Screening films with (110) faces for a target minimum direct gap

We search 9 films with (110) faces for a minimum direct gap of 2.09 eV, within 0.10 eV, with one r2SCAN+rVV10 calculation in the unnamed code per candidate.

From earlier calculations, the candidates have the following mean nearest-neighbour distances.

```
candidate     crystal structure    film  mean nearest-neighbour distance (Å)
Si2N2O(110)              Cmc2_1   9.4 Å                               1.6455
HfO2(110)              P4_2/mnm  10.4 Å                               2.0138
PbTe(110)             rock salt  18.1 Å                               3.0947
HfNiGe(110)        half-Heusler   8.2 Å                               2.4371
ScInN2(110)              P4/mmm   4.5 Å                               2.1917
HgZnTe2(110)              I-42d  13.4 Å                               2.6528
LuVO4(110)             I4_1/amd   5.0 Å                               1.7860
Cu4SeO(110)               P-43m   6.6 Å                               1.9432
PbSe(110)             rock salt  13.2 Å                               2.8781
```

Among films with (110) faces, a larger mean nearest-neighbour distance has mostly gone with a smaller minimum direct gap in earlier results. The choice is guided by this. First, ScInN2(110) is calculated, giving 0.85 eV. Too low. The next candidate has a smaller mean nearest-neighbour distance: LuVO4(110), at 1.7860 Å, gives 3.43 eV. A linear estimate from the last two results places the target at a mean nearest-neighbour distance of about 1.9967 Å. The closest remaining candidate is HfO2(110), at 2.0138 Å, which gives 3.41 eV. After three runs, the search (target: 2.09 eV) ended without a match. The results and the guiding rule point to a mean nearest-neighbour distance between 2.0138 Å and 2.1917 Å, yet no remaining candidate lies in that interval. The closest result was 0.85 eV, for ScInN2(110).